Using PBE in Quantum ESPRESSO, I looked for the biaxial strain in the (001) plane that brings the band gap of CuBiS2 (Pnma) to 0.392 eV, to within 0.010 eV. Keep in mind that we can run it at 0, +1.2, +2.4 and +3.6 %, and at no other setting.

The first setting tried was +3.6 %, and it gave 0.269 eV. The first run was at one end of the available settings, and its result came out too low. That leaves only the settings on one side, so the next run used +2.4 %, which gives 0.329 eV.

Drawing a straight line through the last two results puts the target at roughly +1.1 %. The closest setting I could use was +1.2 %, and it gave 0.396 eV. This result is close enough to 0.392 eV, so no further runs are needed. The search took three runs in total.